## Finding the strain along [1-100] under uniaxial stress at which GaSe (R3m) reaches the wanted volume per atom

You want to know what strain along [1-100] under uniaxial stress brings the volume per atom of GaSe (R3m) to 24.77 Å³, give or take 0.02 Å³. I find out with PET-OMat-S+D3(BJ) in UPET. I can run the calculations at 0, +0.8, +1.6 and +2.4 % and at no other settings.

Starting at 0 %, I get a value of 24.47 Å³. The value so far is too low. Since stretching a crystal usually gives it more volume, I move to +1.6 %, which gives 24.68 Å³. Going by a straight line through the last two points, the target lies at about +2.29 %. So I take +2.4 %, the nearest setting, which gives 24.77 Å³. That is within the tolerance, and the search stops here.

Here are all of those runs in one table, in the order I made them.

| strain (%) | volume per atom (Å³) |
|---|---|
| 0 | 24.47 |
| 1.6 | 24.68 |
| 2.4 | 24.77 |